Which thickness of a film with (110) faces gives TiO2 (P4_2/mnm) the wanted ionisation energy

Question: for which thickness of a film with (110) faces is the ionisation energy of TiO2 (P4_2/mnm) equal to 7.328 eV, within 0.003 eV? I settle it with calculations at the PBE level in VASP 6.6.1. Before these calculations, I relaxed the crystal structures with r2SCAN. I can only carry out calculations at 6.5, 9.7, 13 and 16.2 Å and at no other setting.

Starting at 16.2 Å, I get 7.225 eV. Starting from the extreme setting gave a value that is too low, so I move inward to 9.7 Å. The result is 7.327 eV. The result lies within the tolerance, and I end the search.